# Finding the right biaxial strain in the (001) plane for a target volume per atom of La2AlRuO6 (I4/m)

The question here: at what biaxial strain in the (001) plane does the volume per atom of La2AlRuO6 (I4/m) reach 12.165 Å³, within 0.020 Å³? We answer it with MACE-MPA-0 calculations in MACE. Keep in mind that the runs are limited to -0.75, 0, +0.75 and +1.5 %.

The first run, at -0.75 %, gives 11.847 Å³. The current value is too low. From physics, stretching a crystal usually gives it more volume, so the search moves on to +0.75 %. The result is 12.047 Å³.

The last two runs, joined by a straight line, point to roughly +1.63 %. We take +1.5 %, the nearest option, which gives 12.153 Å³. This lands close enough to 12.165 Å³, and we stop.